The bulk modulus of 16 crystals that contain aluminium is calculated one candidate at a time, with MACE-MPA-0+D3(BJ) in MACE, until one reaches 35 GPa within 6 GPa.

The mean nearest-neighbour distance of each candidate, known from earlier calculations, is listed below.

| candidate | mean nearest-neighbour distance (Å) |
|---|---|
| Al8AsP7 (Cm) | 2.3593 |
| AlGa4InSb6 (Cm) | 2.6607 |
| Al2CS (P3m1) | 2.0184 |
| AlGaSe3 (C2/m) | 2.4395 |
| YScAl2O6 (R3) | 1.9744 |
| Al3InHg2Te8 (C2) | 2.6778 |
| GaAlP2 (Pmn2_1) | 2.3592 |
| ScAlB2N4 (P-42m) | 1.7281 |
| Al2SbP (R3m) | 2.4263 |
| AlIn2Si3C3N3 (P31m) | 1.8795 |
| MgAl3GaCdO8 (R3m) | 1.9500 |
| AlGaP2S8 (C2) | 2.0874 |
| AlGa2N3 (Imm2) | 1.9080 |
| LaLu5ScAlO12 (Cm) | 2.0340 |
| Zn2Al2GaInO8 (Cm) | 1.9314 |
| ScAlO3 (R3c) | 1.9153 |

Among crystals that contain aluminium, those with a larger mean nearest-neighbour distance have mostly had a lower bulk modulus in earlier results, and the search uses this. For Al2CS, the first candidate, the bulk modulus is 109 GPa. This is too high, so the next candidate has a larger mean nearest-neighbour distance: Al8AsP7, with 2.3593 Å. It gives 102 GPa. Too high. Next is a crystal with a larger mean nearest-neighbour distance: Al3InHg2Te8, at 2.6778 Å. It gives 34 GPa. That is close enough to the target, and this crystal is the one looked for.